**Dependence of the volume per atom of Al3Ga2As2P3 (R3m) on biaxial strain in the (0001) plane**

We sought the biaxial strain in the (0001) plane at which the volume per atom of Al3Ga2As2P3 (R3m) reaches 22.528 Å³, within 0.050 Å³, using GFN1-xTB calculations in tblite. No setting other than -1.5, -0.75, 0, +0.75 and +1.5 % is accessible to the calculations.

We started at 0 % and obtained 22.064 Å³.

So far the result is too low. It is known that stretching a crystal usually gives it more volume. The search therefore moves to +1.5 %. There the value is 22.551 Å³.

This lies within the tolerance of the target value. No further runs are needed.

Between the runs, the value of 22.528 Å³ would be reached at roughly +1.429 %.